For Al3Ni2 (P-3m1), the goal is a volume per atom of 13.03 Å³, with a tolerance of 0.03 Å³. The setting to vary is the pressure, and each run is an EAM calculation in LAMMPS 22 Jul 2025. The available runs cover 0, 2, 4 and 6 GPa and nothing in between.

Starting from 0 GPa, the calculation gives 13.43 Å³.

The value so far is too high. Since pressure lowers the volume per atom, the next setting to try is 2 GPa, which gives 13.23 Å³.

A linear estimate based on the last two runs lands at about 4.0 GPa, so the next run uses 4 GPa, the nearest available setting. It gives 13.05 Å³.

The value meets the target of 13.03 Å³ within the tolerance. The search is complete after three runs.